### Solution: choosing the strain along [100] under uniaxial stress that gives SiO2 (rutile) its wanted band gap

Using PBE in FLEUR MaX-R8.1, runs at several settings of strain along [100] under uniaxial stress are made until the band gap of SiO2 (rutile) lies within 0.007 eV of 5.425 eV. All structures come from an earlier relaxation with PBEsol, a different method. At settings other than -1, 0, +1 and +2 %, no runs are possible.

Starting at 0 %, the result is 5.508 eV.

Too high so far. A second run at +1 %, needed to see the direction, gives 5.462 eV.

Next comes +2 %, the available setting nearest to +1.8 %, where a straight line through the last two runs reaches the target. It gives 5.426 eV.

This is within the tolerance, so the search ends here.